Let's find the thickness of a hydrogen-capped film with (110) faces at which the band gap of C (diamond) hits 2.82 eV, within 0.03 eV. We use GPAW with HSE06@PBE for each run. These calculations use structures that were relaxed with a different method, PBEsol. The settings we can run are 5, 10.1, 15.1 and 20.1 Å, and those are the only ones available to us.

A first run at 15.1 Å gives 2.71 eV. The result is too low, and we need a second point to know which way to move. At 20.1 Å we get 2.67 eV. Wrong direction. We turn around and try 5 Å, which gives 3.17 eV. The runs at 5 Å and 15.1 Å bracket the target. At 10.1 Å, between them, we get 2.83 eV. That is within the tolerance, and the search stops after four runs.